The band gap of BeS (zinc blende) was to be brought to 2.85 eV, within 0.01 eV, by choosing the pressure. Each run used PBEsol in Quantum ESPRESSO. Runs were possible only at 0, 3, 6 and 9 GPa.

At 0 GPa, the first run gave 2.91 eV. An initial value above the target, obtained at the limit of the range, left settings on only one side to try. Next was 6 GPa: 2.78 eV. A straight line through the two latest runs gave about 2.8 GPa for the target, so the next run was at 3 GPa, the closest available. It gave 2.84 eV. As this lay within the tolerance, the search stopped here, having used three runs.

The table below records every run from this study in the order it was carried out.

| pressure (GPa) | band gap (eV) |
|---|---|
| 0 | 2.91 |
| 6 | 2.78 |
| 3 | 2.84 |